The task is to find, among 12 crystals of space group Cm, one with a volume per atom of 32.36 Å³ to within 0.90 Å³. I run PBEsol in the unnamed plane-wave code for one candidate after another. The mean atomic mass of all candidates is known beforehand. It is given in the following table.

```json
[
  {"candidate": "Ga3BP3N", "mean atomic mass (u)": 41},
  {"candidate": "SrCa5Li3Pt3", "mean atomic mass (u)": 75},
  {"candidate": "YScAlGaN4", "mean atomic mass (u)": 36},
  {"candidate": "Ta3Nb4VN8", "mean atomic mass (u)": 67},
  {"candidate": "Ga8In2Sb5As5", "mean atomic mass (u)": 89},
  {"candidate": "AlGa3O6", "mean atomic mass (u)": 33},
  {"candidate": "Al3GaO6", "mean atomic mass (u)": 25},
  {"candidate": "Ca5MgSe6", "mean atomic mass (u)": 58},
  {"candidate": "ZnCdTeSe", "mean atomic mass (u)": 96},
  {"candidate": "Ge2BiSb3Te8", "mean atomic mass (u)": 124},
  {"candidate": "GaBP2", "mean atomic mass (u)": 36},
  {"candidate": "Ge2BiSb3Te5Se3", "mean atomic mass (u)": 114}
]
```

For crystals of space group Cm, earlier results link a higher mean atomic mass to a larger volume per atom in most cases. I pick candidates with this in mind. The search begins with GaBP2. Its volume per atom is 15.32 Å³. Below the target. A crystal with a higher mean atomic mass comes next, ZnCdTeSe with 96 u, giving 27.93 Å³. The straight line through the last two results crosses the target at a mean atomic mass near 117 u. The nearest candidate still open is Ge2BiSb3Te5Se3, with 114 u, and its result is 29.90 Å³. The result is below the target. Next is Ge2BiSb3Te8, with a higher mean atomic mass of 124 u, which gives 31.90 Å³. That matches the target of 32.36 Å³ within the tolerance, and I stop after four runs.